The density of Rb3AuGe4 (Pmmn) is to be brought to 5.25 g/cm³, within 0.02 g/cm³, by adjusting the share of Rb replaced by Cs. Each setting is calculated with PBEsol using Quantum ESPRESSO. Calculations are available only at the following settings: 0, 16.7, 50, 83.3 and 100 %.

The search begins at 0 %, which gives 4.79 g/cm³. With the first value too low at an end of the available range, all remaining settings lie on one side of it. Next comes 16.7 %, at which the result is 4.89 g/cm³.

Drawing a straight line through the last two results gives about 77 % for the target. The run is made at 83.3 %, the nearest available setting, and yields 5.18 g/cm³. A linear estimate based on the last two runs gives about 99 %. Taking the nearest available setting, 100 %, the result is 5.25 g/cm³. The result agrees with the target of 5.25 g/cm³ within the tolerance, so the search stops here.

The table below lists every run described above, in the order in which it was carried out.

| share replaced (%) | density (g/cm³) |
|---|---|
| 0 | 4.79 |
| 16.7 | 4.89 |
| 83.3 | 5.18 |
| 100 | 5.25 |